## Search over the biaxial strain in the (0001) plane for a target volume per atom of ZrMoN2 (P-6m2)

The question addressed here was at which biaxial strain in the (0001) plane the volume per atom of ZrMoN2 (P-6m2) would equal 11.63 Å³ to within 0.02 Å³. It was answered with SevenNet-l3i5 calculations in SevenNet 0.13.0. The grid of settings comprised 0, +1, +2 and +3 % only.

The search began at 0 %, where the value was 11.33 Å³.

The value obtained so far was too low. Since stretching a crystal usually gives it more volume, the next run used +2 %, which gave 11.55 Å³.

From the last two points, a linear estimate put the target at roughly +2.7 %. The closest setting, +3 %, was used next and gave 11.64 Å³.

With this result inside the tolerance, the search ended.